## On the biaxial strain in the (010) plane required for a given mean nearest-neighbour distance of Sn4TeSe3 (Cmmm)

Which biaxial strain in the (010) plane brings the mean nearest-neighbour distance of Sn4TeSe3 (Cmmm) to 2.927 Å, within 0.003 Å? Calculations with PBEsol in VASP 6.6.1 can answer this. No settings other than -2.4, -1.2, 0, +1.2 and +2.4 % can be used for the runs.

At 0 %, the calculation gives 2.983 Å. At this point the result is too high. It is known that stretching a crystal usually moves its atoms apart, so the search moves to -2.4 %. This gives 2.927 Å. That is close enough to the target of 2.927 Å, and the search concludes after two runs.